Calculations (PBEsol, VASP 6.6.1) are used to find at which share of O replaced by S the volume per atom of Y2O3 (Pbcn) equals 23.9 Å³, to within 0.5 Å³. Runs are possible only at the following settings: 0, 16.7, 50, 83.3 and 100 %.

Run 1, at 50 %: 20.3 Å³. Too low, but one run does not show which way to go. At 0 %, 13.8 Å³ is obtained. By a straight line through the two latest results, the target lies at about 78 %. The run at 83.3 %, nearest to it, gives 21.6 Å³. Not far enough yet. The next run is at 100 %: 23.6 Å³. This falls within the tolerance, so no further settings were tried.